Among 10 crystals that contain zinc, I searched for one with a band gap of 5.13 eV, within 0.10 eV. The calculations used r2SCAN in VASP, one candidate per run. The structures were not relaxed with the method used here. That step was done with PBEsol. Each candidate's mean atomic mass is already available. I list them below.

```
candidate	mean atomic mass (u)
Mg2Zn3Se2S3 (R3m)	49.89
Zn3SiGe2N6 (C2/m)	37.79
SrZrZn4Sb4 (P2/m)	92.74
Zn5Se4S (R3m)	67.48
La2TiZnO6 (R-3)	48.71
LuZnFeO4 (R3m)	51.46
Zn2TeS (P-4m2)	72.60
ZnNiAs2Te2 (Pmn2_1)	88.19
CdZnS2 (P-6m2)	60.48
ZnH2SO5 (P-1)	19.94
```

Among crystals that contain zinc, a higher mean atomic mass mostly goes with a smaller band gap. That is what earlier results show. It guided my choice here.

1. I started with Mg2Zn3Se2S3, which gives 2.53 eV.
2. Too low, so I picked Zn3SiGe2N6, whose mean atomic mass is lower at 37.79 u. Its result is 1.60 eV.
3. Zn3SiGe2N6 took the result further from the target. That shows the mean atomic mass is only a rough guide. Since the result lies below the target, I choose a candidate with a lower mean atomic mass. It is ZnH2SO5 (19.94 u), and the result is 5.19 eV.

So this is the crystal that meets 5.13 eV.